**Biaxial strain in the (001) plane required for a target volume per atom in PdSi (Pnma)**

Calculations with PBE, carried out in SIESTA 5.4.2, were used to determine the biaxial strain in the (001) plane at which the volume per atom of PdSi (Pnma) equals 14.90 Å³ within 0.02 Å³. Results exist for the settings -1.5, -0.75, 0, +0.75 and +1.5 % only. Intermediate settings were not computed.

The first run, at +1.5 %, gives 15.35 Å³.

As stretching a crystal usually gives it more volume, and the value obtained so far was too high, the search continued with 0 %. The result was 15.12 Å³.

A straight line through the last two runs reaches the target at about −1.43 %. The nearest available setting is −1.5 %, which gives 14.91 Å³.

With this result the target of 14.90 Å³ is met within the tolerance, and the search ends.